This section determines the biaxial strain in the (001) plane that brings the density of WO3 (ReO3 type) to 6.87 g/cm³ within 0.01 g/cm³. The calculations use PBEsol in VASP. The calculations cover only the settings 0, +0.8, +1.6 and +2.4 %.

At 0 %, the starting point, the calculation yields 6.97 g/cm³. The value so far is too high. Since stretching a crystal usually lowers its density, the next run moves to +1.6 %, which gives 6.77 g/cm³. Drawing a straight line through the last two results, we expect the target at about +0.80 %. The nearest setting we can use is +0.8 %, which yields 6.87 g/cm³. The value falls within the tolerance, which concludes the search.